The density of Sr2ZnN2 (I4/mmm) as a function of the biaxial strain in the (100) plane

We determine, through calculations with PET-OMAD-S+D3(BJ) in UPET, the biaxial strain in the (100) plane at which the density of Sr2ZnN2 (I4/mmm) equals 5.05 g/cm³ within 0.01 g/cm³. Runs were possible at -2, -1, 0, +1 and +2 % and at no other settings, which limits the question to these points.

The first run, at 0 %, gives 4.99 g/cm³. The value so far was too low. Because stretching a crystal usually lowers its density, the next run used -2 %, which gave 5.12 g/cm³. The straight line through the two latest points crosses the target at about -0.9 %, and the nearest available setting, -1 %, yields 5.05 g/cm³. The result falls within the tolerance, which ends the search after three runs.